## Finding the number of layers that gives ZrS2 (CdI2 type) a chosen band gap

At which number of layers does the band gap of ZrS2 (CdI2 type) reach 0.842 eV, within 0.020 eV? We answer this with calculations using LDA in Quantum ESPRESSO. Settings in between cannot be run. The allowed settings are 1, 2, 3 and 5 layers.

A first run at 3 layers gives 0.798 eV. We are below the target. With one run, the trend is unknown. The next run is at 2 layers and gives 0.849 eV. The value lies within the tolerance. We stop after two runs.